This search aims to identify, among 14 crystals that contain copper, one whose Debye temperature equals 306 K within 10 K. The Debye temperature of each candidate is computed individually with PBEsol in the unnamed code.

The table below gives the known mean atomic mass of every candidate.

```json
[
  {"candidate": "CdCuAgGeTe4", "structure": "I-4", "mean atomic mass (u)": 108},
  {"candidate": "Zn2AlCuTe4", "structure": "I-42m", "mean atomic mass (u)": 91},
  {"candidate": "CaCu2SnSe3S", "structure": "Cm", "mean atomic mass (u)": 69},
  {"candidate": "CuAg2Se2C3SN3", "structure": "Cm", "mean atomic mass (u)": 46},
  {"candidate": "Al5CuWMo", "structure": "P4/mmm", "mean atomic mass (u)": 60},
  {"candidate": "NbAlCuAg", "structure": "P4mm", "mean atomic mass (u)": 73},
  {"candidate": "CuPd2Sn", "structure": "P4/mmm", "mean atomic mass (u)": 99},
  {"candidate": "ZnAlCuSe3", "structure": "Cm", "mean atomic mass (u)": 65},
  {"candidate": "CuO", "structure": "rock salt", "mean atomic mass (u)": 40},
  {"candidate": "CdCu2SnTe4", "structure": "Aem2", "mean atomic mass (u)": 109},
  {"candidate": "Al4CuRh", "structure": "I422", "mean atomic mass (u)": 46},
  {"candidate": "GaCu3N", "structure": "Pm-3m", "mean atomic mass (u)": 55},
  {"candidate": "ZrNi4Cu", "structure": "F-43m", "mean atomic mass (u)": 65},
  {"candidate": "GaCuHg2Te4", "structure": "I-4", "mean atomic mass (u)": 131}
]
```

Earlier results show a trend for crystals that contain copper: those with a higher mean atomic mass mostly have a lower Debye temperature. Candidates are chosen with this in mind.

For ZrNi4Cu, the first candidate, the result is 472 K.

As the value is too high, a candidate with a higher mean atomic mass is selected, namely CuPd2Sn, with 99 u. Its result is 300 K.

This crystal is therefore the one sought, and the search ends here.